# Finding the strain along [100] under uniaxial stress that gives WP (Pnma) the wanted uniaxial stress

For WP (Pnma), the task is to tune the strain along [100] under uniaxial stress until the uniaxial stress is 1.119 GPa to within 0.200 GPa. The calculations were done with PET-MAD-S 1.6 in UPET 0.3.1. The calculations can only be done at -1, -0.5, +0.5 and +1 %. Any answer has to come from that set.

The first setting tried is -0.5 %, which gives -0.974 GPa. The value so far is too low. Since more stretching needs more tensile stress, the next setting to try is +1 %, which gave 1.219 GPa. Good enough, as it's inside the tolerance, and the search ends there. For exactly 1.119 GPa, interpolation between runs gives a setting of about +0.932 %.